### Finding a target minimum direct gap among crystals of space group Pmm2

Which of the 14 crystals of space group Pmm2 reaches a minimum direct gap of 0.479 eV, within 0.100 eV? The candidates are calculated in turn with r2SCAN, using the unnamed code. Earlier calculations give the formation energy for each candidate, as shown below.

| candidate | formation energy (eV/atom) |
|---|---|
| ZrSn2Pb3O9 | −1.946 |
| TaGaCd2As4 | −0.146 |
| HfTiPb2O6 | −2.645 |
| Sr2TaBiO6 | −2.615 |
| CdPbSeS | −0.578 |
| SrHf2PbO6 | −3.188 |
| MgZn5Te6 | −0.638 |
| Al3GaAsP3 | −0.656 |
| Al3BAsP3 | −0.437 |
| Sr2ZrTiO6 | −3.485 |
| ZrHf2SiO8 | −3.201 |
| RbLaSeO | −2.205 |
| SrZr2PbO6 | −3.132 |
| SrTi2PbO6 | −2.999 |

The choice is guided by earlier results for crystals of space group Pmm2, which show that those with a higher formation energy mostly have a smaller minimum direct gap.

For CdPbSeS, taken first, the result is 1.636 eV. This is too high, so a crystal with a higher formation energy is chosen next: TaGaCd2As4, with a formation energy of −0.146 eV/atom. It gives 0.457 eV. This agrees with the target of 0.479 eV within the tolerance, which identifies the crystal sought after two runs.